### Which of the crystals that contain caesium has the wanted minimum direct gap?

The question is which of 14 crystals that contain caesium has a minimum direct gap of 2.7 eV, within 0.2 eV. It is answered by calculating the minimum direct gap of the candidates one by one, with PW91 in SIESTA. The table below gives the volume per atom for each candidate, as obtained in earlier calculations.

```
candidate            structure  volume per atom (Å³)
CsClO4                   F-43m                20.861
CsPbCl3       cubic perovskite                37.503
CsNbF6                     R-3                19.283
Cs2Pb2Br3Cl3             P-4m2                41.019
Cs2Sn2Br3Cl3             P-4m2                38.987
Cs5RbBr6                  P2/m                40.287
CsBrF6                     R-3                18.826
CsF                  rock salt                27.751
CsAgCl2                  P-3m1                30.400
Cs2NaInF6                Fm-3m                18.428
Cs2S3                   Cmc2_1                35.875
CsSbF6                     R-3                19.128
Cs2Rb2Se3S3                 Cm                35.652
Cs2Ge2Br3Cl3             P-4m2                33.556
```

From earlier results it is known that, for crystals that contain caesium, the minimum direct gap is mostly smaller when the volume per atom is larger. This rule, which is limited to crystals that contain caesium, is followed here.

To begin with, the minimum direct gap of CsBrF6 is calculated. It is 3.8 eV. The result lies above the target. For this reason CsClO4 is taken next, as its volume per atom is larger (20.861 Å³). A value of 5.2 eV is obtained. With CsClO4, the search has moved away from the target, contrary to the rule of thumb. Volume per atom is thus only a rough guide, and further candidates are tried. A larger volume per atom should bring the value down, so Cs2Ge2Br3Cl3 is chosen, with 33.556 Å³. Its result is 0.9 eV. By a linear estimate through the last two points, a volume per atom of about 28.242 Å³ would be needed. Of the candidates not yet calculated, CsF comes nearest, at 27.751 Å³, and its result is 5.7 eV. A linear estimate from the last two results gives a volume per atom of about 31.379 Å³ for the target. Among those left, CsAgCl2 is nearest with 30.400 Å³. It gives 2.8 eV. The crystal that was sought has thus been found.